Using PBE in CP2K, we calculate the electron affinity of Sb2Te2Se (single layer) at several settings of the biaxial strain in its plane, looking for the one that gives 4.565 eV within 0.010 eV. Runs are available at -0.5, 0, +0.5 and +1 % and at no other settings.

Starting at +0.5 %, the calculation returns 4.482 eV. We are below the target, so we need a second point to see the trend. At 0 % we get 4.402 eV. A linear estimate from the last two runs points to about +1.02 %. The nearest setting available is +1 %, and there the result is 4.560 eV. This result is close enough to the target, so the search stops after three runs.